Among 10 crystals that contain zirconium, the aim is to find one whose band gap equals 2.4 eV to within 0.1 eV. Candidates are calculated one after another with PBEsol in GPAW 26.7.0.

The following table reports the formation energy of each candidate from earlier calculations.

| candidate | formation energy (eV/atom) |
|---|---|
| KScZr2O6 (Amm2) | -3.12 |
| Zr2TiO6 (P-3m1) | -3.28 |
| ZrHf2NbN4 (I-4m2) | -1.74 |
| SrCaZrTiO6 (F-43m) | -3.23 |
| ZrHfSe4 (P2_1/c) | -1.20 |
| ZrTeO4 (Cmmm) | -2.17 |
| Lu3YZr4Hf8 (P-6m2) | 0.04 |
| MgZr4O8 (R-3m) | -3.01 |
| Sr4Zr3HfO12 (P4/m) | -3.39 |
| Zr2HfGeO8 (P-4m2) | -2.94 |

Among crystals that contain zirconium, a higher formation energy mostly goes with a smaller value of band gap, according to earlier results. The search makes use of this.

1. The first candidate is ZrHfSe4, with a band gap of 0.0 eV.
2. To raise the value, the next candidate is MgZr4O8, with a lower formation energy of -3.01 eV/atom. Its result is 0.0 eV.
3. The result lies below the target. The search therefore moves to Sr4Zr3HfO12, whose formation energy is lower at -3.39 eV/atom, and obtains 3.8 eV.
4. A straight line through the previous two results reaches the target at a formation energy of about -3.25 eV/atom. Calculating SrCaZrTiO6, the closest remaining candidate at -3.23 eV/atom, gives 2.5 eV.

This crystal fulfils the condition, which concludes the search.